Using PBEsol in the unnamed plane-wave code, we search for the biaxial strain in the (0001) plane that gives Au3Pt2 (R-3m) an in-plane stress of 4.487 GPa, within 0.600 GPa. Calculations were possible only at -2, -1, +1 and +2 %.

Starting with -1 %, we get -3.433 GPa.

The value so far is too low. Since more stretching needs more tensile stress, the next setting should lie on the side that corrects this, so we try +2 %, which gives 4.853 GPa.

That is close enough to the target of 4.487 GPa, and the search stops after two runs.

Interpolation between the runs puts the point of exactly 4.487 GPa at about +1.87 %.